This page tracks a search for the share of Zn replaced by Mg that brings the volume per atom of ZnO (rock salt) to 9.637 Å³ within 0.030 Å³, with each run done in SevenNet at the SevenNet-0 level. The calculations can only be carried out at 0, 25, 50, 75 and 100 %, so the answer has to come from among these settings.

Starting from 25 %, the result is 10.065 Å³. That is above the target. To see which way the value moves, we also ran at 0 % and obtained 10.183 Å³. That moved away from the target, so we turn around and try 50 %, which yields 9.928 Å³.

The value changed the right way but fell short, so we push on to 75 %, which yields 9.787 Å³. The change was in the right direction but not large enough, so the next run at 100 % goes further and gives 9.627 Å³. The result is within the tolerance, which completes the search after five runs.